**Matching a required Young's modulus within crystals of space group R3m that contain carbon**

Which of 13 crystals of space group R3m that contain carbon has a Young's modulus of 59.6 GPa, within 10.0 GPa? We calculate the Young's modulus one candidate at a time with PET-OMAD-S in UPET 0.3.1.

The table lists the formation energy for every candidate, taken from previous calculations.

| candidate | formation energy (eV/atom) |
|---|---|
| ZrSiGeC | -0.0140 |
| Si3SnC4 | 0.1121 |
| Ga2CS | -0.0691 |
| Ta3Al2Si2C3 | -0.3472 |
| GePb5C4 | 1.3098 |
| Al2CS | -0.4504 |
| TaNbC2 | -0.0139 |
| TiTa2NbC4 | -0.7667 |
| Zr3HfWC5 | -0.7729 |
| In2CS | 0.2572 |
| W2Si3C5 | 0.1203 |
| LiCSN | -0.3363 |
| Ti3VWC5 | -0.6748 |

Guided by earlier results for crystals of space group R3m that contain carbon, in which the Young's modulus is mostly lower where the formation energy is higher, the search proceeds accordingly.

For Ta3Al2Si2C3, the first candidate, the Young's modulus comes out as 244.6 GPa. Since the value lies above the target, we choose In2CS, a crystal with a higher formation energy (0.2572 eV/atom). It returns 81.3 GPa. This is too high, so a crystal with a higher formation energy follows: GePb5C4, with 1.3098 eV/atom. It gives 65.7 GPa. The search concludes with this crystal, which matches the target.